The aim is a minimum direct gap of 1.416 eV (within 0.200 eV) among 12 crystals of three elements. LDA calculations in ABINIT treat one candidate at a time. Earlier calculations give the mean nearest-neighbour distance of each candidate, as listed below.

| candidate | structure | mean nearest-neighbour distance (Å) |
|---|---|---|
| Ga2AsP | I-42d | 2.359 |
| LiMgN | half-Heusler | 2.122 |
| MgSiAs2 | I-42d | 2.402 |
| CaZrO3 | cubic perovskite | 2.200 |
| ZrSi3O8 | P2/m | 1.798 |
| BaZrO3 | cubic perovskite | 2.247 |
| AlBN2 | R-3m | 1.846 |
| In3AsP2 | P3m1 | 2.534 |
| ScAlO3 | R3c | 1.890 |
| ZrHfS4 | P-3m1 | 2.520 |
| AlBN2 | P3m1 | 1.628 |
| NaLi2As | Heusler | 2.713 |

Among crystals of three elements, a larger mean nearest-neighbour distance has mostly gone with a smaller minimum direct gap in earlier results. The choice of candidates follows this trend. The calculation for ScAlO3 comes first and returns 4.891 eV. A larger mean nearest-neighbour distance is needed, and ZrHfS4 (2.520 Å) is calculated next, returning 1.311 eV. Since this agrees with the target of 1.416 eV, the search ends with this crystal.